**Matching a target effective hole mass across crystals that contain yttrium**

We search 8 crystals that contain yttrium for an effective hole mass of 0.364 mₑ within 0.030 mₑ, calculating each candidate separately with PBE in FLEUR MaX-R8.1. The calculations start from structures already relaxed with r2SCAN.

The table below shows the band gap of each candidate, as found in earlier calculations.

```
candidate	structure	band gap (eV)
YScAl2N4	P4/mmm	0.435
YScIn2N4	Cm	1.165
YScAl2N4	Pmmm	0.772
LaYO3	R-3c	4.317
YTlS2	R-3m	1.512
Y3BiSe2O4	Amm2	1.735
YNbO4	P-4m2	1.701
YSc2AlN4	Pmm2	0.355
```

In earlier results, crystals that contain yttrium whose band gap is larger mostly show an effective hole mass that is larger. The choice of candidates relies on this.

We start with Y3BiSe2O4, whose effective hole mass comes out as 0.622 mₑ.

To bring the value down, the next candidate is YScAl2N4 (Pmmm), with a smaller band gap of 0.772 eV. It gives 0.360 mₑ.

With this result inside the tolerance, the search is complete.